This search sought the biaxial strain in the (0001) plane giving Zr4Al3 (P6/mmm) a volume per atom of 20.42 Å³, within 0.07 Å³. All runs used r2SCAN with VASP. Runs were possible only at -2.4, -1.2, 0, +1.2 and +2.4 %.

Run 1 was made at 0 % and gave 19.70 Å³. The value so far was too low. Since stretching a crystal usually gives it more volume, the next run used +1.2 %, which gave 20.05 Å³. A linear estimate from the last two runs put the target near +2.5 %. The run at +2.4 %, the closest setting available, gave 20.40 Å³. This was within the tolerance, and the search for 20.42 Å³ ended after three runs.